The question is at which biaxial strain in the (001) plane the maximum zone-centre phonon frequency without LO shift of LaCN2Cl (P2_1/m) reaches 2077.2 cm⁻¹, within 3.0 cm⁻¹. I answered it with calculations using PBEsol in VASP. Keep in mind that calculations could only be done for -3.6, -2.4, -1.2 and 0 %.

The first run, at −2.4 %, gives 2100.5 cm⁻¹.

To see which way to go from a value that is too high, a second run at 0 % is needed. It gives 2067.7 cm⁻¹.

A straight line through the last two runs reaches the target at about −0.7 %. The nearest available setting is −1.2 %, which gives 2083.5 cm⁻¹.

In the end no available setting works. The target, 2077.2 cm⁻¹, lies between the results of the neighbouring settings −1.2 % and 0 %, and both fall outside the tolerance. −1.2 % is closest, at 2083.5 cm⁻¹, and a straight-line estimate between the two puts the target near −0.7 %.